The aim is a mean nearest-neighbour distance of 2.895 Å for SnSb2Te2S2 (single layer), within 0.002 Å, by changing the biaxial strain in its plane. Each setting was calculated with PBE, using VASP. One thing to be aware of is that the setting cannot be varied freely. Runs are possible at 0, +1, +2 and +4 % and at no other values.

I started at +2 %, which gives 2.912 Å. The current result is too high, and stretching a crystal usually moves its atoms apart. Putting those two together, the next setting to try was 0 %. It gave 2.894 Å. This is close enough to the target of 2.895 Å, and the search ends after two runs.